Among 14 crystals that contain gold, the aim was to find one with a mean nearest-neighbour distance of 2.767 Å within 0.020 Å. The mean nearest-neighbour distance was calculated for one candidate at a time with PBEsol in the unnamed code. The search was guided by the known mean atomic mass of each candidate, given in the table below.

| candidate | mean atomic mass (u) |
|---|---|
| CuAu2Sn3 (R-3c) | 136 |
| AuPd2 (CdI2 type) | 137 |
| Ag5Au3Sn8 (Pm) | 130 |
| ScAuO2 (P6_3/mmc) | 68 |
| Au3Sb (Pmm2) | 178 |
| In2Au2SnSb (R3m) | 144 |
| Ag2AuI3 (P-3m1) | 132 |
| Gd2GaAu2P (P-6m2) | 135 |
| ZnAu2GeTe4 (I-4) | 130 |
| HfAu3 (R-3m) | 192 |
| Cu2AuSn (P3m1) | 111 |
| GaAuSe2 (I-42d) | 106 |
| AgAu4 (R-3m) | 179 |
| In3Au (Fm-3m) | 135 |

Earlier results for crystals that contain gold had shown a tendency for those with a higher mean atomic mass to have a larger mean nearest-neighbour distance as well, and the search made use of this. The search began with HfAu3, which gave 2.835 Å. Since the value exceeded the target, the next candidate had a lower mean atomic mass. This was AgAu4 (179 u), which gave 2.868 Å. The result of AgAu4 did not follow the expected trend and moved away from the target. This indicated that the mean atomic mass did not account for everything, and the search proceeded. Since the value exceeded the target, the next candidate had a lower mean atomic mass. This was Au3Sb (178 u), which gave 2.878 Å. The result for Au3Sb moved away from the target, against the rule of thumb, so the mean atomic mass did not determine the outcome by itself. The search continued. The next candidate, In2Au2SnSb, was chosen for its lower mean atomic mass of 144 u, because the previous value was too high. It gave 2.846 Å. The value was above the target. A crystal with a lower mean atomic mass, Gd2GaAu2P at 135 u, was calculated next and yielded 2.702 Å. The straight line through the previous two results reached the target at a mean atomic mass of about 139 u. Among those left, AuPd2 was nearest, at 137 u, and its result was 2.757 Å. This crystal met the requirement, and the search ended after six runs.